Which of 11 crystals of space group I4/mmm that contain oxygen has a mean nearest-neighbour distance of 2.368 Å within 0.020 Å? Mean nearest-neighbour distance is calculated one candidate at a time with r2SCAN in VASP 6.6.1.

Each candidate with its mean atomic mass, known beforehand:

```
candidate      mean atomic mass (u)
RbAgO                          69.8
Y2NiO4                         42.9
Hf3Nb2O10                      58.8
Mg2ScPO2                       26.1
Cd4Sb2O                       101.3
Ba2NiCu2Se2O2                  72.3
Mg6CdO7                        26.4
Nb2O5                          38.0
Cs2Rb2Br2O                     87.5
Sr2TiO4                        41.0
Sr2IrO4                        61.6
```

Previous results for crystals of space group I4/mmm that contain oxygen mostly pair a higher mean atomic mass with a larger mean nearest-neighbour distance, and candidates are chosen accordingly.

1. For Mg2ScPO2, the first candidate, mean nearest-neighbour distance is 2.153 Å.
2. Since the target is undershot, the next candidate is Y2NiO4, whose mean atomic mass is higher at 42.9 u, and it returns 2.032 Å.
3. Against the rule of thumb, the result for Y2NiO4 moved away from the target. Mean atomic mass alone does not decide it. Search continues. Since the result falls short, the next pick has a higher mean atomic mass: Ba2NiCu2Se2O2 at 72.3 u, yielding 2.370 Å.

Close enough to 2.368 Å, so this is the crystal sought.